Task: find the pressure at which the band gap of Si3N4 (P6_3/m) reaches 4.26 eV, within 0.01 eV. Each trial is a PBEsol calculation in Quantum ESPRESSO. Keep in mind that calculations are possible at 0, 2.5, 5 and 7.5 GPa only.

The first run, at 0 GPa, gives 4.17 eV. Since the starting setting was an extreme one and its result came out too low, the search can only move in one direction. Trying 5 GPa gives 4.23 eV. The last two runs, joined by a straight line, point to about 7.5 GPa. At 7.5 GPa, the nearest setting available, the result is 4.26 eV. That is close enough to 4.26 eV to lie within the tolerance, so the search stops after three runs.